The goal is to find which of 12 crystals of space group P3m1 that contain germanium has a density of states near the Fermi level of 0.775 states/eV per atom, within 0.030 states/eV per atom. The density of states near the Fermi level is calculated with PBEsol in GPAW, one candidate at a time. The next table shows one value per candidate. It is the volume per atom, taken from earlier calculations.

| candidate | volume per atom (Å³) |
|---|---|
| NiRu2SiGe2 | 12.9 |
| NiAuPdGe | 14.8 |
| Ge4SnC | 21.0 |
| Ge2Sn5C3 | 20.1 |
| TaSiGe2 | 22.4 |
| Ge2Pb5C3 | 22.6 |
| MnCr2CoGe2 | 12.0 |
| Si5Ge2Sn | 22.2 |
| SiGeC | 13.8 |
| Co2NiSiGe | 12.0 |
| Si4Ge2PbC3 | 15.0 |
| BeGeSb2 | 24.9 |

We use a trend to guide the search. For crystals of space group P3m1 that contain germanium, earlier results link a larger volume per atom to a lower density of states near the Fermi level in most cases.

The first candidate is Ge4SnC. Its density of states near the Fermi level comes out as 0.195 states/eV per atom. This is too low. The next choice is Co2NiSiGe, which has a smaller volume per atom of 12.0 Å³. Its result is 0.792 states/eV per atom. The search ends with Co2NiSiGe. Its value of 0.792 states/eV per atom meets the target.